Which of 14 crystals that contain magnesium has an effective electron mass of 0.49 mₑ, within 0.02 mₑ? We calculate effective electron mass for one candidate at a time, at the PBEsol level with GPAW.

Previously calculated values of the minimum direct gap for all candidates are collected in the table that follows.

| candidate | structure | minimum direct gap (eV) |
|---|---|---|
| Mg6TeSeS4 | R3 | 2.569 |
| CsMgSb | P4/nmm | 0.858 |
| MgZnO2 | R3m | 1.608 |
| CaMg2BiAs | P3m1 | 0.572 |
| CaMgGe2O6 | R-3 | 4.050 |
| MgCd2Te2Se | P3m1 | 0.855 |
| Mg8Se3S5 | P3m1 | 2.591 |
| MgZn2HgS4 | P3m1 | 0.994 |
| MgSO4 | Cmcm | 5.767 |
| Mg2HfTiO6 | Fm-3m | 1.192 |
| MgS2 | Pa-3 | 2.491 |
| Mg4TeSe3 | P3m1 | 1.613 |
| Mg2AsI | R3m | 0.688 |
| MgZn4Hg3S8 | Pm | 0.718 |

Among crystals that contain magnesium, a larger minimum direct gap has mostly gone with a larger effective electron mass in earlier results. The choice of candidates follows this trend.

For Mg2HfTiO6, the first candidate, the calculated effective electron mass is 0.27 mₑ. Since the value is too low, Mg8Se3S5 is tried next, having a larger minimum direct gap of 2.591 eV. It yields 0.23 mₑ. With Mg8Se3S5, the rule of thumb based on minimum direct gap fails, and the result moves away from the target. The search continues. Next is CaMgGe2O6, whose minimum direct gap of 4.050 eV is larger. Its result is 0.40 mₑ. A larger minimum direct gap is needed, and MgSO4 (5.767 eV) is calculated next, returning 0.50 mₑ. Matching the target of 0.49 mₑ, this crystal is the one sought, found after four runs.